# A search over the share of Pb replaced by Ba for a wanted lattice parameter c of PbTiO3 (P4mm)

We look for the share of Pb replaced by Ba that brings the lattice parameter c of PbTiO3 (P4mm) to 4.2364 Å within 0.0300 Å, calculating with PBE in VASP. The possible settings for a run are limited to 0, 25, 50, 75 and 100 %, so the answer has to be found among these values.

A first calculation at 0 % returns 4.7605 Å. The value obtained at the extreme setting used first is too high. This leaves only the settings on one side to be examined, beginning with 50 %, for which the calculation gives 4.7262 Å. The last step went the right way but not far enough, so the next run is at 75 %, further on. It gives 4.3582 Å. The change was in the right sense but too small. A run further along, at 100 %, returns 4.2271 Å. The result lies close enough to the target of 4.2364 Å, and the search stops after four runs. If the runs are interpolated, the setting for exactly 4.2364 Å comes out at roughly 98.2 %.